Which of 11 crystals of two elements has a mean nearest-neighbour distance of 2.5355 Å (tolerance 0.0400 Å)? Candidates are evaluated sequentially with PBEsol+D3(BJ) in the unnamed plane-wave code.

The mean atomic mass of each candidate is known beforehand and listed below.

| candidate | mean atomic mass (u) |
|---|---|
| SiGe (zinc blende) | 50 |
| BP (zinc blende) | 21 |
| LuAl2 (cubic Laves) | 76 |
| ZrO2 (CdI2 type) | 41 |
| HgTe (zinc blende) | 164 |
| HgS (zinc blende) | 116 |
| Al2O3 (R3m) | 20 |
| WS2 (R3m) | 83 |
| GaN (zinc blende) | 42 |
| TiO2 (Fd-3m) | 27 |
| SO2 (Aea2) | 21 |

Previous results for crystals of two elements establish a tendency for the mean nearest-neighbour distance to be larger where the mean atomic mass is higher. The search makes use of this. The search starts with ZrO2: 2.0997 Å. The last value lies below the target. Moving to a higher mean atomic mass, WS2 (83 u) is calculated, and 2.3885 Å is obtained. The last two points, taken as linear, give a mean atomic mass of about 104 u for the target. The nearest remaining candidate, HgS with 116 u, gives 2.5196 Å. This crystal is therefore identified as the one sought, and no further candidates are examined.